# Screening crystals of space group I-4m2 by band gap

A band gap of 3.69 eV, within 0.10 eV, is wanted from one of 12 crystals of space group I-4m2. Calculations with HSE06 in the unnamed plane-wave code test the candidates one after another. Earlier calculations give the mean nearest-neighbour distance of each candidate:

| candidate | mean nearest-neighbour distance (Å) |
|---|---|
| SrCuAuGe2 | 2.703 |
| Mg2Cd3Te5 | 2.816 |
| SrCu4PbO4 | 1.964 |
| LiIn2BiS2 | 2.559 |
| Ga3As2P | 2.420 |
| SrCuPdGe2 | 2.678 |
| Mg2Cd3Se5 | 2.612 |
| Cd5S4O | 2.451 |
| BaMgAl3 | 2.902 |
| LuScV2O8 | 1.778 |
| Mg2Cd3S5 | 2.492 |
| SiGeSn2O8 | 1.749 |

A guide for crystals of space group I-4m2: when the mean nearest-neighbour distance is larger, the band gap is mostly smaller. Earlier results show this.

Starting with SrCuAuGe2, we obtain 0.00 eV.

That is too low. So we take a crystal with a smaller mean nearest-neighbour distance: SiGeSn2O8, at 1.749 Å. It gives 3.67 eV.

This crystal fits. No further candidate is needed.